At which biaxial strain in the (10-10) plane does the volume per atom of SiGe (P-6m2) reach 21.277 Å³, within 0.020 Å³? I ran PBEsol calculations in GPAW to find out. Calculations were possible at -1.5, -1, -0.5 and 0 %, and at no other settings.

At 0 % the result is 21.427 Å³.
The value so far is too high. Since stretching a crystal usually gives it more volume, the next run goes to −1 %, which gives 21.102 Å³.
A linear estimate gives about −0.46 %. The closest available setting is −0.5 %, with 21.264 Å³.
That is within the tolerance, so the search stops here.

For reference, these are all the runs from this search, in the order they were carried out.

<table>
<tr><th>strain (%)</th><th>volume per atom (Å³)</th></tr>
<tr><td>0</td><td>21.427</td></tr>
<tr><td>−1</td><td>21.102</td></tr>
<tr><td>−0.5</td><td>21.264</td></tr>
</table>